We want the biaxial strain in the (11-20) plane at which the density of TaW2Mo3N6 (P3m1) comes to 10.84 g/cm³, give or take 0.01 g/cm³, and we are finding it with PET-OMAD-S in UPET 0.3.1. We can carry out the calculations at -0.75, 0, +0.75 and +1.5 %, and at no other settings.

At +0.75 %, the starting point, the result is 10.78 g/cm³. So far the result is too low. Since stretching a crystal usually lowers its density, we moved to -0.75 % next, and that gave 10.84 g/cm³. That result falls inside the tolerance, which completes the search.